To find the biaxial strain in the (0001) plane that brings the mean nearest-neighbour distance of IrSn (NiAs type) to 2.714 Å (tolerance 0.002 Å), we ran a series of r2SCAN calculations in the unnamed plane-wave code. Within this study, runs can be made at -1.6, -0.8, 0, +0.8 and +1.6 % and at no other setting.

A first calculation at +0.8 % results in 2.710 Å. At this stage the result was too low. It is known that stretching a crystal usually moves its atoms apart, so +1.6 % was chosen next, giving 2.722 Å. The search ended without a match. Although the target of 2.714 Å falls between the results for +0.8 % and +1.6 %, which are adjacent settings, both lie outside the tolerance. Of the two, +0.8 % comes closest (2.710 Å). A straight line between them reaches the target at roughly +1.07 %.